## Finding the biaxial strain in the plane normal to [001] that gives WC (P-6m2) a target pressure

For WC (P-6m2) we ask which biaxial strain in the plane normal to [001] gives a pressure of 3 GPa within 1 GPa. The answer comes from a series of LDA calculations carried out in the unnamed plane-wave code. The available settings are -2.5, -2, -1.5, -1, -0.5, +0.5, +1, +1.5, +2 and +3 %, and no others can be used for a run.

We start at -1 % and obtain 6 GPa. The value so far is too high. Since stretching a crystal lowers the pressure in it, the next run uses +0.5 %, which gives -3 GPa.

From the last two runs, a straight line suggests -0.50 %. We take the nearest available setting, -0.5 %, and obtain 3 GPa. That is within the tolerance, and the search ends here.